We are looking for a crystal among 10 crystals that contain sulfur whose bulk modulus is 50.2 GPa to within 1.0 GPa. The bulk modulus is calculated for one candidate after another, using PET-OMAD-S+D3(BJ) in UPET. Earlier calculations already give the volume per atom of each candidate, as listed in the following table.

```
candidate           volume per atom (Å³)
BiSb3S6 (R3m)                       22.7
WMoTe2SeS (Pmn2_1)                  20.3
Zn6Se5S (Cm)                        21.1
Cd6SeS5 (P-4m2)                     24.5
InAs3Se3S3 (R3m)                    20.5
W2MoTeS5 (Cm)                       17.6
Cd3Te2S (P3m1)                      29.8
Cd6SeS5 (Cm)                        24.5
W2Mo2TeS7 (P3m1)                    17.2
Cd2SeS (P-4m2)                      25.6
```

For crystals that contain sulfur, earlier results show that the volume per atom and the bulk modulus mostly move in opposite directions, so that a larger volume per atom goes with a lower bulk modulus. We used this trend to pick the next candidate.

The first candidate is W2MoTeS5, and its bulk modulus comes out as 75.3 GPa. That lies above the target, so we move to Cd2SeS, which has a larger volume per atom of 25.6 Å³. The calculation gives 60.8 GPa. The result is above the target. Following the rule of thumb, we turn to a larger volume per atom and try Cd3Te2S (29.8 Å³), which gives 49.7 GPa. This crystal is therefore the one we set out to find, with 50.2 GPa as the target, and no further candidates needed checking.